# Target electron affinity within a set of films with (010) faces

Using PBE0@PBE in GPAW, we calculate the electron affinity of 10 films with (010) faces one by one until one reaches 3.50 eV within 0.10 eV. All calculations use structures relaxed with r2SCAN. The band gap of each candidate is known from earlier calculations:

```
candidate         crystal structure              film  band gap (eV)
Al4As3P(010)                     Cm             9.9 Å            3.0
Mg3SnPb2Se6(010)               C2/m            12.4 Å            2.0
Cd2HgTe2S(010)                 Imm2             8.9 Å            2.3
HgP4(010)                    P2_1/c            13.0 Å            1.7
AlGaIn2P4(010)                   Cm             8.1 Å            2.7
Si2Ge3Sn(010)                  Imm2  12.1 Å, H-capped            1.9
Al2Se3(010)                      Cc            10.0 Å            3.5
Li5AlO4(010)                   Pmmn             9.6 Å            5.3
RbK2Cl3(010)                   Immm             9.5 Å            6.8
Ga3AlN4(010)                     Cm             6.3 Å            4.0
```

Among films with (010) faces, a larger band gap has mostly gone with a smaller electron affinity in earlier results, and the choice follows this.

We start with RbK2Cl3(010). Its electron affinity comes out as 0.70 eV.

The result is below the target, so the next candidate has a smaller band gap. Cd2HgTe2S(010), at 2.3 eV, gives 3.74 eV.

A linear estimate from the last two results places the target near a band gap of 2.7 eV. The closest remaining candidate is AlGaIn2P4(010), at 2.7 eV, which gives 3.45 eV.

The target of 3.50 eV is met, and the search ends with this crystal.